**Search among crystals of space group P3m1 for a given mean nearest-neighbour distance**

Sought: a crystal, out of 14 crystals of space group P3m1, whose mean nearest-neighbour distance is within 0.02 Å of 2.78 Å. Method: PET-OMAD-S. Program: UPET 0.3.1. One candidate per run. The following table gives the mean atomic mass, known beforehand, for every candidate.

```
candidate    mean atomic mass (u)
Li3Ag3AsP                   56.29
Si3Pb3C2                    91.23
In2B2Sb3P                   80.94
GaInBSb3                    93.44
In3P2N                      70.07
AuBiSe2                    140.97
MgCu2SeS2                   49.08
GaIn5P6                     69.14
Al2In4Sb3P3                 80.95
KAgB2H8                     14.72
AlIn2P3                     58.26
Al2Ga6AsP7                  47.75
Mg3CdTeS3                   51.14
GaIn5Sb6                   114.53
```

For crystals of space group P3m1, earlier results indicate that the mean nearest-neighbour distance is mostly larger when the mean atomic mass is higher. This is used to select candidates.

1. Starting with Mg3CdTeS3 gives 2.50 Å.
2. Below target, so the next choice is Al2In4Sb3P3, with a higher mean atomic mass of 80.95 u. It yields 2.56 Å.
3. Since the result falls short of the target, the search turns to GaInBSb3, whose mean atomic mass is higher, at 93.44 u. Its result is 2.49 Å.
4. Contrary to the rule, GaInBSb3 lies further from the target than the previous candidate, so the mean atomic mass does not determine the result alone. Since the result falls short of the target, the search turns to GaIn5Sb6, whose mean atomic mass is higher, at 114.53 u. Its result is 2.78 Å.

With a deviation from 2.78 Å inside the tolerance, this crystal is the one sought.